This report tracks a search among 12 crystals that contain iridium for a formation energy of −0.3031 eV/atom within 0.0500 eV/atom, using r2SCAN in VASP 6.6.1, one candidate per run.

For each candidate, the mean nearest-neighbour distance from earlier calculations is listed below.

| candidate | mean nearest-neighbour distance (Å) |
|---|---|
| InIrAs (half-Heusler) | 2.679 |
| Ir3RuSi3Ge (R3) | 2.500 |
| NiIrSi4 (R-3m) | 2.362 |
| Fe2Ni4Ir3 (Imm2) | 2.519 |
| MnGa4Ir3 (Im-3m) | 2.626 |
| IrRu2MoO8 (Pm) | 1.943 |
| IrSbSe (P2_13) | 2.582 |
| Al2Ir (P4/mmm) | 2.548 |
| AlCu2Ir (R3m) | 2.470 |
| IrRuO4 (I4_1md) | 1.953 |
| Al3Cu3Ir2 (P3m1) | 2.469 |
| Na2IrO3 (C2/m) | 2.121 |

Among crystals that contain iridium, a larger mean nearest-neighbour distance has mostly gone with a higher formation energy in earlier results, and the choice follows this.

1. The first calculation, for NiIrSi4, gives −0.4401 eV/atom.
2. The value falls short, so we choose a larger mean nearest-neighbour distance. Al3Cu3Ir2, with 2.469 Å, gives −0.4141 eV/atom.
3. The result is below the target, so the next candidate has a larger mean nearest-neighbour distance. Fe2Ni4Ir3, at 2.519 Å, gives −0.0190 eV/atom.
4. The last two results, joined by a straight line, point to a mean nearest-neighbour distance near 2.483 Å. Among those left, AlCu2Ir at 2.470 Å is closest, and it gives −0.2693 eV/atom.

The target of −0.3031 eV/atom is met, and the search ends with this crystal.